From a set of 15 crystals of space group P4/mmm, a crystal with a maximum zone-centre phonon frequency without LO shift of 209.5 cm⁻¹, within 20.0 cm⁻¹, is to be found. For this, PBEsol calculations in the unnamed code are carried out on one candidate after another.

The table below gives the known mean atomic mass of every candidate.

| candidate | mean atomic mass (u) |
|---|---|
| Al2CoPt | 77 |
| AlRh2Mo | 82 |
| TaAl4W | 79 |
| TiAl2W | 71 |
| HfTaNb2C4 | 74 |
| Nb5WMo4 | 103 |
| Ba2NbInO6 | 58 |
| PdPt | 151 |
| Ti4Al3CoCu8 | 52 |
| Ba2InPO6 | 52 |
| MgTiPt2 | 116 |
| Mn4Co3Ni | 57 |
| TaAlPt2 | 150 |
| GaAlSb2 | 85 |
| NbAl2Ir | 85 |

The choice of the next candidate is guided by earlier results for crystals of space group P4/mmm, in which a higher mean atomic mass is mostly accompanied by a lower maximum zone-centre phonon frequency without LO shift. The first calculation concerns NbAl2Ir. Its maximum zone-centre phonon frequency without LO shift comes out at 369.6 cm⁻¹. The result lies above the target. Moving to a higher mean atomic mass, the next candidate is Nb5WMo4 (103 u), which gives 260.9 cm⁻¹. On a linear estimate from the last two results, the target corresponds to a mean atomic mass of about 112 u. The nearest remaining candidate is MgTiPt2, with 116 u. It gives 315.1 cm⁻¹. With MgTiPt2, the search moved away from the target rather than toward it, in contradiction to the rule of thumb. Evidently more than the mean atomic mass is involved. The search is carried on from here. Because the result lies above the target, the choice falls on a crystal with a higher mean atomic mass, namely TaAlPt2 (150 u). The calculated value is 311.4 cm⁻¹. Since the value exceeds the target, the next candidate should have a higher mean atomic mass. The calculation for PdPt, whose mean atomic mass is 151 u, gives 216.1 cm⁻¹. This lies within the tolerance, and the crystal is accordingly the one being looked for.